The question addressed here is which biaxial strain in the (0001) plane yields a maximum zone-centre phonon frequency without LO shift of 820.2 cm⁻¹ for Y2ScAlO6 (P-6m2), within 1.0 cm⁻¹. It is answered by PBEsol calculations in the unnamed plane-wave code. Runs are possible at -0.5, 0, +0.5 and +1 % only, and no other settings were considered.

At +1 %, a value of 835.9 cm⁻¹ is obtained. A value that was too high was obtained at the extreme setting used first, so that only one side of the range was left to be searched. The calculation with +0.5 % gave 829.5 cm⁻¹. The straight line through the two latest values crosses the target at roughly -0.23 %. Accordingly, 0 % is chosen as the nearest available setting, and 823.1 cm⁻¹ is obtained. The previous step went in the right direction but not far enough. The next calculation is therefore performed further on, at -0.5 %, and gives 816.8 cm⁻¹. Between the neighbouring settings -0.5 % and 0 %, the calculated values enclose the target of 820.2 cm⁻¹, yet neither is close enough to it. Of the two, 0 % is closer, giving 823.1 cm⁻¹. The target is estimated by linear interpolation to be reached near -0.23 %.

All runs described above are listed in the following table in the order in which they were performed.

```
strain (%)  max. phonon at Γ, no LO shift (cm⁻¹)
1                                          835.9
0.5                                        829.5
0                                          823.1
-0.5                                       816.8
```